# Searching crystals that contain selenium for a target minimum direct gap

Among 13 crystals that contain selenium, one with a minimum direct gap of 1.829 eV to within 0.050 eV is sought. Each candidate in turn is calculated with r2SCAN+rVV10 in VASP. The crystal structures had been relaxed beforehand with r2SCAN+D3(BJ). The mean atomic mass of each candidate is already known and is listed below.

```
candidate          mean atomic mass (u)
Al4Se3S (Cm)                      47.11
In2SeS (Pm)                       85.17
SnSeS (R3m)                       76.58
Ga8Te4Se3S (P3m1)                 83.57
NbGaSe2S2 (Pm)                    64.12
Ga6Te2Se3S (Cm)                   78.54
Zr3Se2S4 (P-1)                    62.21
Bi5Sb3Se12 (Pm)                  117.89
Al6Te2Se3S (Cm)                   57.17
In6Te2Se3S (Cm)                  101.09
Sn5Se7S3 (P3m1)                   82.84
BiSb3Te5Se (R3m)                 129.12
Sc4Bi2Te8Se (Cm)                 113.17
```

For crystals that contain selenium, previous results indicate that the minimum direct gap is mostly smaller where the mean atomic mass is higher. The search uses this to select candidates.

First, Ga6Te2Se3S is calculated. Its minimum direct gap comes out as 1.174 eV. The result is too low. The next candidate therefore has a lower mean atomic mass: Al6Te2Se3S, at 57.17 u, which gives 1.509 eV. Since the value is too low, Al4Se3S is chosen next for its lower mean atomic mass of 47.11 u. It yields 1.806 eV. With this result the search is complete after three runs, and this crystal is the one sought.